Which of 15 crystals of two elements had a minimum direct gap of 4.289 eV, to within 0.200 eV, was determined by calculating one candidate at a time with r2SCAN in VASP. The crystal structures had been relaxed beforehand with PBEsol. The mean atomic mass was already known for every candidate, as listed below.

```
candidate,mean atomic mass (u)
KF (rock salt),29
ZrSe2 (P4_2/nmc),83
ZnF2 (rutile),34
SiGe (Cc),50
ZnS (P6_3mc),49
SnO2 (Imma),50
Al2O3 (Pbcn),20
CdSb (Pbca),117
In2Te5 (I4/m),124
Fe2Si3 (P-4c2),39
Si3Ge (P2/m),39
RuGe (P2_13),87
InS (Pnnm),73
Li2S (antifluorite),15
AlSb (Pa-3),74
```

Earlier results for crystals of two elements had shown that those with a higher mean atomic mass mostly had a smaller minimum direct gap. This guided the choice of candidates. The first candidate was ZnS, with a minimum direct gap of 2.846 eV. Since the value was below the target, the search moved to a lower mean atomic mass with KF, at 29 u, which gave 6.964 eV. The result exceeded the target, and Fe2Si3, whose mean atomic mass was 39 u, was chosen for its higher mean atomic mass. It gave 0.327 eV. The linear estimate from the last two results pointed to a mean atomic mass of about 33 u, and ZnF2, whose mean atomic mass was 34 u, came closest of the remaining crystals. It gave 4.228 eV. The result matched the target of 4.289 eV within the tolerance, so this crystal was the one sought.